At what biaxial strain in the (110) plane does the density of SrLaGaO4 (I4mm) reach 6.61 g/cm³, to within 0.01 g/cm³? We answer this with calculations using PBEsol in VASP. In this exercise the calculations can be carried out only at the settings -1.5, -0.75, 0, +0.75 and +1.5 %, so the answer must be chosen from among these values.

A first calculation at +0.75 % yields 6.44 g/cm³. At this stage the value is too low. It is known that stretching a crystal usually lowers its density, and so the setting -0.75 % should bring the value closer to the target. The run gives 6.55 g/cm³. A straight line through the last two runs reaches the target at about -1.57 %. The nearest available setting is -1.5 %, and it gives 6.61 g/cm³. The result is within the tolerance of the target, so we stop here, having made three runs.

To close the exercise, the table below summarizes each run in the sequence in which it was made.

| strain (%) | density (g/cm³) |
|---|---|
| 0.75 | 6.44 |
| -0.75 | 6.55 |
| -1.5 | 6.61 |